Searching among crystals that contain germanium for a given linear thermal expansion coefficient at 300 K

The target is a linear thermal expansion coefficient at 300 K of 7.17 ×10⁻⁶/K, within 0.80 ×10⁻⁶/K, among 14 crystals that contain germanium. Each candidate is calculated separately with PET-OMAD-S in UPET. The table lists the Debye temperature of each candidate from earlier calculations.

```
candidate              elastic Debye temperature (K)
HfPtGe (half-Heusler)                          265.6
Si3Ge (P-3m1)                                  470.0
SrAg2Ge2 (I4/mmm)                              259.4
Ti2NiPtGe2 (P-4m2)                             387.5
ScAuGe (half-Heusler)                          260.3
CaGe2 (R-3m)                                   341.7
GeSnSeS (R3m)                                  253.0
Hf4SiGe3S4 (I-42m)                             376.9
SiGeO4 (I4_1md)                                882.2
GePbTeSe (R3m)                                 192.7
CaMgGe2O6 (R-3)                                570.7
Si7Ge (P-43m)                                  513.8
CdGeN2 (R-3m)                                  450.6
GeO2 (I-42d)                                   307.1
```

The choice is guided by earlier results for crystals that contain germanium: where the Debye temperature is higher, values of linear thermal expansion coefficient at 300 K are mostly lower. Calculated first, Si3Ge gives 1.71 ×10⁻⁶/K. Too low. Moving to a lower Debye temperature, the next candidate is CaGe2 (341.7 K), which yields 12.94 ×10⁻⁶/K. Linear estimate from the last two results: a Debye temperature of about 407.6 K. Next is Ti2NiPtGe2, nearest at 387.5 K, giving 7.32 ×10⁻⁶/K. The search therefore ends here with the crystal sought.